### Finding the pressure at which AlGaNi6 (P4/mmm) reaches a target lattice parameter c

The question addressed here is which pressure brings the lattice parameter c of AlGaNi6 (P4/mmm) to 7.0459 Å, to within 0.0020 Å, and it is answered by a series of PBEsol calculations with GPAW. The setup permits computations at 0, 1.5, 3 and 4.5 GPa, and no further settings are included in the series.

At 3 GPa, the starting point of the search, the result is 7.0310 Å.

As the current result is too low and pressure usually shortens the lattice parameters, the search continues on the side this indicates, with 1.5 GPa. That run gives 7.0471 Å.

That is close enough to the target, so the search stops at this point, having taken two runs.

An interpolation between the calculated points indicates that the value would equal 7.0459 Å at roughly 1.61 GPa.